Question: which of 11 crystals that contain palladium has a formation energy of -0.223 eV/atom, within 0.020 eV/atom? The formation energy is calculated with MACE-MPA-0 in MACE, one candidate at a time. From earlier calculations, the candidates have the following values of volume per atom.

| candidate | volume per atom (Å³) |
|---|---|
| FeNi4Pd (P-3m1) | 12.067 |
| Co2NiPd (P2_1/m) | 12.246 |
| AuPdPtSn (F-43m) | 17.570 |
| FeCoNiPd (Pmmm) | 12.527 |
| FePd2Rh (Heusler) | 14.924 |
| CoPdRu2Si8 (R-3m) | 14.940 |
| ZrPd (CsCl type) | 18.957 |
| Ni2Pd2Pt3 (R3m) | 14.476 |
| Co2Pd (CdI2 type) | 12.651 |
| MnCoPdPt (Pmmm) | 14.131 |
| Au2Pd (I4/mmm) | 17.300 |

For crystals that contain palladium, earlier results indicate that the formation energy is mostly lower where the volume per atom is larger. The search uses this to decide which candidate to try.

First candidate: Au2Pd, with -0.061 eV/atom.

Above the target. A larger volume per atom is needed, so ZrPd comes next, with 18.957 Å³. Its result is -0.591 eV/atom.

A straight line through the last two points meets the target near a volume per atom of 17.806 Å³. Among those left, AuPdPtSn is nearest with 17.570 Å³. Its result is -0.225 eV/atom.

This is the one that was looked for, with the target of -0.223 eV/atom met.